Determination of the biaxial strain in the (0001) plane that sets the volume per atom of GaInGe2Te5 (P3m1)

The task is to find the biaxial strain in the (0001) plane at which the volume per atom of GaInGe2Te5 (P3m1) reaches 28.76 Å³, within 0.02 Å³. This is determined by calculations with rev-vdW-DF2 in VASP. Permitted settings for the runs: 0, +0.75, +1.5 and +2.25 %.

A first calculation at 0 % yields 28.30 Å³. Given that the present value is too low and that stretching a crystal usually gives it more volume, the appropriate next setting is +1.5 %. It gives 28.62 Å³. A straight line through the last two points meets the target at about +2.16 %, so the next run is at +2.25 %, the nearest available setting. It gives 28.75 Å³. The deviation from the target is within the tolerance, which ends the search.